**Determination of the share of Hf replaced by Zr that yields a prescribed volume per atom in Hf3TiO8 (Immm)**

The aim is a volume per atom of 11.897 Å³ for Hf3TiO8 (Immm), with a tolerance of 0.010 Å³. The required share of Hf replaced by Zr is located by a series of PBEsol calculations in Quantum ESPRESSO. The settings considered here are restricted to 0, 33.3, 66.7 and 100 %.

The first run, at 100 %, yields 12.078 Å³.

Since the result at the outermost setting already exceeded the target, only settings on one side were left. The calculation was then repeated with 33.3 %, which gave 11.902 Å³. With this value, the target of 11.897 Å³ is met within the tolerance, so the search was ended after two runs.